Using VASP with PBE, we search for the biaxial strain in the (001) plane at which the minimum direct gap of ScInSiGeO7 (P1) equals 3.12 eV to within 0.01 eV. Only the following settings can be computed: -1, -0.5, 0, +0.5 and +1 %.

At +1 %, the first calculation yields 3.09 eV. Since the first run sat at an extreme setting and gave too low a value, only one direction is left to search. The next run used 0 %. It gave 3.14 eV. By a linear estimate through the last two runs, the target lies near +0.40 %. The run at +0.5 %, the nearest available setting, gives 3.12 eV. With this, the target of 3.12 eV is met within the tolerance, and we stop.